The aim is to find the thickness of a film with (001) faces at which TaSi2 (Fddd) has a mean nearest-neighbour distance of 2.563 Å to within 0.002 Å, using PBEsol in CP2K. Only 6.5, 8.7, 10.8 and 13 Å can be used as settings for the runs.

We started at 6.5 Å, which gives 2.593 Å. Starting from an extreme setting gave a value above the target. That leaves only the settings on one side, and 10.8 Å comes next, at 2.570 Å. The result moved towards the target without reaching it. Going further, to 13 Å, gives 2.562 Å. Close enough to 2.563 Å, so the search is complete.